Matching a wanted band gap among crystals of space group R3

We look among 12 crystals of space group R3 for a band gap of 1.86 eV, within 0.10 eV. The band gap is computed for a single candidate at a time, using LDA in VASP.

Past calculations have worked out the volume per atom for each of these crystals. The table below collects them.

```
candidate,volume per atom (Å³)
Li2TaVO6,9.6
YScAlInO6,11.4
Na2TaVO6,10.8
KLiTaNbO6,11.9
Hg6TeSe5,29.0
Li7TaSe6,18.7
Cd6TeSe5,28.2
Al4Ni3Pt,12.4
Mg5ZnS6,21.4
Al2GaInO6,9.5
LuScTiGeO6,11.9
Zn6TeSe5,22.6
```

Earlier results give a useful hint, at least for crystals of space group R3. The volumes per atom and band gaps mostly move in opposite directions. So a candidate with a larger volume per atom likely has a smaller band gap.

1. First up is Zn6TeSe5, with a band gap of 1.15 eV.
2. To bring the value up, we need a smaller volume per atom. Li7TaSe6 has 18.7 Å³ and gives 0.70 eV.
3. The result for Li7TaSe6 moved away from the target, against the rule of thumb. So the volume per atom is not all that counts. The search goes on. To bring the value up, we need a smaller volume per atom. Al4Ni3Pt has 12.4 Å³ and gives 0.00 eV.
4. The rule of thumb fails for Al4Ni3Pt. Its result lies further off. Clearly the volume per atom is not the only factor, so the search goes on. To bring the value up, we need a smaller volume per atom. Al2GaInO6 has 9.5 Å³ and gives 3.26 eV.
5. A linear estimate points to a volume per atom near 10.7 Å³. The nearest remaining candidate is Na2TaVO6, with 10.8 Å³. Its result is 1.81 eV.

That matches the target of 1.86 eV. The search ends here, after five runs.